The question is which of 11 crystals that contain tin has a maximum zone-centre phonon frequency without LO shift of 239.77 cm⁻¹, to within 30.00 cm⁻¹. To answer it, we calculate the maximum zone-centre phonon frequency without LO shift candidate by candidate, using PET-OMat-S in UPET.

Before we start, it helps to look at the mean nearest-neighbour distance of each candidate. These values come from earlier calculations:

| candidate | structure | mean nearest-neighbour distance (Å) |
|---|---|---|
| SiGe2Sn | R3m | 2.487 |
| ZrSiGe3SnN8 | Pm | 1.853 |
| Si5Ge2Sn5 | P3m1 | 2.552 |
| Nb2NiSnO8 | C2/m | 1.898 |
| In2NiAu4Sn | Pmm2 | 2.757 |
| CoNiSn2 | P4/mmm | 2.744 |
| Zn3Pt3Sn2 | P-6m2 | 2.723 |
| CrAgSnS4 | P2/m | 2.507 |
| Ni3Pt3Sn2 | P-4m2 | 2.729 |
| Sn6TeSe2S3 | P2/m | 2.968 |
| Hg2Sn2TeS3 | Pmmm | 2.837 |

Earlier results tell us something useful about crystals that contain tin: when the mean nearest-neighbour distance is larger, the maximum zone-centre phonon frequency without LO shift is mostly lower. This guides which candidate we pick.

1. First we calculate CoNiSn2 and get a maximum zone-centre phonon frequency without LO shift of 167.78 cm⁻¹.
2. That is too low, so next we try a crystal with a smaller mean nearest-neighbour distance: Zn3Pt3Sn2, whose mean nearest-neighbour distance is 2.723 Å. It gives 196.72 cm⁻¹.
3. Since the result is too low, the next candidate should have a smaller mean nearest-neighbour distance. We take Si5Ge2Sn5 (2.552 Å) and get 401.30 cm⁻¹.

This search ends without finding the crystal we wanted. According to the results so far and the rule we used to choose candidates, its mean nearest-neighbour distance should lie between 2.552 Å and 2.723 Å. None of the untried candidates has a mean nearest-neighbour distance in that range. Over all three runs, the closest result was the one for Zn3Pt3Sn2, at 196.72 cm⁻¹.